Search over biaxial strain in the (001) plane for a set mean nearest-neighbour distance of CrMo7N8 (Pmm2)

The question is which biaxial strain in the (001) plane brings the mean nearest-neighbour distance of CrMo7N8 (Pmm2) to 2.1391 Å, within 0.0020 Å. Calculations with MACE-MPA-0 in MACE answer it. Runs are possible only at -1.2, 0, +1.2 and +2.4 %.

The search starts at 0 %. The result is 2.1276 Å. The value so far is too low. It is known that stretching a crystal usually moves its atoms apart. This points to +1.2 %. The run there gave 2.1384 Å. The value falls inside the tolerance. The search took two runs in all.